## Identifying a candidate with the required shear modulus among crystals of space group Immm that contain oxygen

This section searches 12 crystals of space group Immm that contain oxygen for one with a shear modulus of 138.96 GPa within 3.00 GPa. Each candidate's shear modulus is calculated in turn with MACE-MPA-0, using MACE.

The candidates and their mean nearest-neighbour distance, as obtained in earlier calculations, are tabulated below.

| candidate | mean nearest-neighbour distance (Å) |
|---|---|
| La3Ge2N3O4 | 2.148 |
| TiSi2GeO8 | 1.828 |
| Ir3SiO8 | 1.884 |
| Mg4ZnO5 | 2.125 |
| Nb3RuO8 | 2.024 |
| SiGe3Sn4O16 | 1.915 |
| Ti2GeSnO8 | 1.947 |
| Si3GeSn4O16 | 1.866 |
| Ir3SnO8 | 2.003 |
| TaNbRu2O8 | 2.018 |
| HfSi2GeO8 | 1.838 |
| Lu2TaNbO8 | 2.027 |

Earlier results for crystals of space group Immm that contain oxygen show that those with a larger mean nearest-neighbour distance mostly have a lower shear modulus, and this guides the choice of candidates.

1. The first candidate is La3Ge2N3O4, whose shear modulus comes out at 78.68 GPa.
2. Since the result is below the target, Ti2GeSnO8 is chosen next for its smaller mean nearest-neighbour distance of 1.947 Å. Its result is 98.97 GPa.
3. This is too low, so a crystal with a smaller mean nearest-neighbour distance comes next: TiSi2GeO8, whose mean nearest-neighbour distance is 1.828 Å. It gives 161.01 GPa.
4. Drawing a straight line through the two latest results gives a mean nearest-neighbour distance of about 1.870 Å. Si3GeSn4O16, with 1.866 Å, is the nearest of those remaining and gives 122.46 GPa.
5. A straight line through the two most recent results gives an estimated mean nearest-neighbour distance of 1.850 Å for the target. HfSi2GeO8, whose mean nearest-neighbour distance of 1.838 Å is the nearest available, gives 140.30 GPa.

That matches the target of 138.96 GPa to within tolerance, so this crystal is the one sought, found after five runs.